**Finding a suitable elastic constant C12 among crystals of space group R3m**

Which of 13 crystals of space group R3m has an elastic constant C12 of 44.15 GPa, within 1.00 GPa? The elastic constant C12 was calculated for one candidate at a time with PET-MAD-S 1.6+D3(BJ) in UPET 0.3.1. Values of the mean nearest-neighbour distance from earlier calculations are available for all candidates and are shown in the table.

<table>
<tr><th>candidate</th><th>mean nearest-neighbour distance (Å)</th></tr>
<tr><td>AlIn4Sb5</td><td>2.76</td></tr>
<tr><td>GaAgTeS</td><td>2.39</td></tr>
<tr><td>ScAl2InN4</td><td>2.13</td></tr>
<tr><td>KGaTeS</td><td>2.48</td></tr>
<tr><td>GaTlGe2Te2</td><td>2.60</td></tr>
<tr><td>MgZn6Se7</td><td>2.45</td></tr>
<tr><td>Zn2Cd3Te5</td><td>2.72</td></tr>
<tr><td>Ga5AsP4</td><td>2.35</td></tr>
<tr><td>Ga3In2As4P</td><td>2.45</td></tr>
<tr><td>AlGa3TlSb5</td><td>2.67</td></tr>
<tr><td>Zn2CdHgS4</td><td>2.39</td></tr>
<tr><td>Ga2TeSe</td><td>2.50</td></tr>
<tr><td>Cd2TeSe</td><td>2.69</td></tr>
</table>

The selection is guided by earlier results for crystals of space group R3m: in these, a larger mean nearest-neighbour distance mostly goes with a lower elastic constant C12.

1. The value obtained for Zn2Cd3Te5, the starting candidate, is 30.35 GPa.
2. To raise the result, a candidate with a smaller mean nearest-neighbour distance is needed. Cd2TeSe, at 2.69 Å, gives 33.25 GPa.
3. The next candidate is GaTlGe2Te2, selected for its smaller mean nearest-neighbour distance of 2.60 Å, since the previous value was too low. Its result is 22.79 GPa.
4. Contrary to the rule of thumb, the result for GaTlGe2Te2 moved away from the target, so the mean nearest-neighbour distance is evidently not the only factor. The search continues. To raise the result, a candidate with a smaller mean nearest-neighbour distance is needed. Ga2TeSe, at 2.50 Å, gives 20.95 GPa.
5. The result for Ga2TeSe does not follow the expected trend and moves away from the target. The mean nearest-neighbour distance is therefore only a partial guide, and further candidates are considered. As the result falls short of the target, the search moves to a smaller mean nearest-neighbour distance. The next candidate, GaAgTeS (2.39 Å), yields 44.54 GPa.

This is the crystal that was looked for, and the search concludes after five runs.